# Finding the biaxial strain in the (11-20) plane at which MgTe (wurtzite) reaches a given density

This search looked for the biaxial strain in the (11-20) plane that brought the density of MgTe (wurtzite) to 3.73 g/cm³, with a tolerance of 0.01 g/cm³, using PET-MAD-S 1.6 in UPET. Only the settings 0, +0.8, +1.6 and +2.4 % were available for the runs.

At +1.6 %, the first run gave 3.67 g/cm³.

The run left the value too low. As stretching a crystal usually lowers its density, the setting was moved to +0.8 %, and the result was 3.70 g/cm³.

A linear estimate from the last two runs put the target at about 0.00 %, so the next run was made at the nearest available setting, 0 %. It gave 3.73 g/cm³.

With the result within the tolerance around the target of 3.73 g/cm³, the search was complete after three runs.